# Search over pressure for a target Fermi velocity in NiPtAsI (P3m1)

At which pressure does the Fermi velocity of NiPtAsI (P3m1) come to 3.566 ×10⁵ m/s, to within 0.050 ×10⁵ m/s? Calculations with PBE in GPAW are used to answer this. Calculations are available only at the following settings: 0, 2, 4, 6 and 8 GPa.

The search begins at 0 GPa, where the result is 3.403 ×10⁵ m/s. At the extreme setting used first, the value was too low. This leaves only the settings on one side to be tried. The run at 2 GPa gives 3.578 ×10⁵ m/s. The deviation from the target is within the tolerance, and the search stops here. If the runs are interpolated, a value of precisely 3.566 ×10⁵ m/s corresponds to a setting of approximately 1.86 GPa.